The task is to find the biaxial strain in the (10-10) plane at which ZnHgS2 (P3m1) has a maximum zone-centre phonon frequency without LO shift of 328.63 cm⁻¹, give or take 0.60 cm⁻¹. We use PBEsol in VASP 6.6.1 and try one setting after another. Only -1, -0.5, 0, +0.5 and +1 % are available as settings for the runs, and any answer must be chosen from among them.

A first run at 0 % gives us 325.42 cm⁻¹. That lies below the target, and one run alone cannot tell us the direction. A second run at -1 % gives 331.33 cm⁻¹. If we draw a straight line through the two most recent results, it meets the target near -0.54 %. We therefore run at -0.5 %, the closest available setting, and get 328.47 cm⁻¹. That result is close enough to the target, 328.63 cm⁻¹, and the search ends after three runs.